**Crystals that contain aluminium: selection by density**

The question addressed was which of 12 crystals that contain aluminium would have a density of 8.9 g/cm³ with a tolerance of 0.2 g/cm³. Calculations with PBEsol in VASP were performed on one candidate at a time. Values of the mean atomic mass, already known for every candidate, are given in the table below.

```
candidate        structure  mean atomic mass (u)
TiTaNbAl9               Cm                 47.05
Al3Ga2In5Sb6As4         Pm                 91.24
AlIn6Sb2As5             Cm                 95.29
YAlPd                P-62m                 74.10
Al4NiCuPt2            Cmmm                 77.54
NbAl4Ag2Mo            Pmm2                 64.07
Al2GaPN4             I-42m                 26.34
AlGa2Sb3              P3m1                 88.62
Hf3Nb3Al2C4           P3m1                 76.35
HfAl               WC type                102.74
AlGa4In3P8              Pm                 56.13
Al2InP3               P3m1                 43.62
```

The choice of candidates was guided by earlier results for crystals that contain aluminium, in which the density was mostly higher where the mean atomic mass was higher.

For Al2GaPN4, the first candidate, the calculated density was 4.0 g/cm³. As the value fell short of the target, the next candidate was Al4NiCuPt2, whose mean atomic mass was higher at 77.54 u. The result was 9.7 g/cm³. A straight line through the last two results put the target at a mean atomic mass of about 70.35 u. Of the candidates left, YAlPd came nearest, at 74.10 u, and it gave 6.4 g/cm³. The value lay below the target, so the search moved to a higher mean atomic mass. For Hf3Nb3Al2C4, with 76.35 u, the calculation gave 9.0 g/cm³. This crystal satisfied the requirement of 8.9 g/cm³, and the search closed after four runs.